Picking one of the platinum-doped crystals by its substitution energy

The goal is a substitution energy of 2.3 eV, within 0.2 eV, among 10 platinum-doped crystals. The candidates are calculated one by one with HSE06 in the unnamed plane-wave code. We start from the distance to the site's neighbours of each candidate, which earlier calculations provide, as shown in the following table.

\begin{tabular}{lrrr}
\hline
candidate & crystal structure & defect & mean distance to neighbours (Å) \\
\hline
MnFe2O4 & spinel & Pt-doped, cell of 28 atoms & 2.0115 \\
TiN & rock salt & Pt-doped, cell of 54 atoms & 2.3025 \\
IrO2 & rutile & Pt-doped, cell of 24 atoms & 1.9825 \\
NbN & WC type & Pt-doped, cell of 36 atoms & 2.3941 \\
TiCo2 & cubic Laves & Pt-doped, cell of 24 atoms & 2.4426 \\
In7Pd3 & Im-3m & Pt-doped, cell of 40 atoms & 2.8032 \\
Ni2Ge & P6\_3/mmc & Pt-doped, cell of 36 atoms & 2.6550 \\
MoP2 & Cmc2\_1 & Pt-doped, cell of 36 atoms & 2.5419 \\
InPd3 & I4/mmm & Pt-doped, cell of 32 atoms & 2.8338 \\
Ti2Pd & I4/mmm & Pt-doped, cell of 27 atoms & 2.7283 \\
\hline
\end{tabular}

To pick candidates, we rely on what earlier results for platinum-doped crystals show: those with a larger distance to the site's neighbours mostly have a lower substitution energy.

Starting with Pt-doped Ti2Pd, the substitution energy is -0.9 eV.

Because the result is too low, we choose Pt-doped NbN next, whose distance to the site's neighbours of 2.3941 Å is smaller. Its value is 5.3 eV.

Fitting a straight line through the two most recent results gives a distance to the site's neighbours of about 2.5558 Å, and the nearest remaining candidate, Pt-doped MoP2 at 2.5419 Å, yields 2.3 eV.

With this result the search is complete, as this crystal is the one we set out to find.